Among 11 crystals of space group R3m, one with a maximum zone-centre phonon frequency without LO shift of 220 cm⁻¹ (tolerance 20 cm⁻¹) is sought. Each candidate is calculated separately, PBE in SIESTA 5.4.2. The candidates and their volumes per atom, as found in earlier calculations, are as follows.

```
candidate  volume per atom (Å³)
ZnGeN2                    12.12
BaSrAsI                   39.65
ZnCuSe2                   23.05
In2SbP                    31.80
CdNiS2                    20.88
HgPbTe2                   42.62
TiSiC2                    11.97
AlGaSbP                   25.52
Al2AsP                    22.48
Zn4CdSe4S                 23.86
BaSrPI                    38.06
```

For crystals of space group R3m, earlier results link volume per atom and maximum zone-centre phonon frequency without LO shift: where the volume per atom is larger, the maximum zone-centre phonon frequency without LO shift is mostly lower. This sets the order of the search.

1. ZnGeN2 is calculated first and gives 739 cm⁻¹.
2. Above target. Next is BaSrPI, with a larger volume per atom of 38.06 Å³: 215 cm⁻¹.

That is within the tolerance around the target of 220 cm⁻¹, so this crystal is the answer. The search took two runs.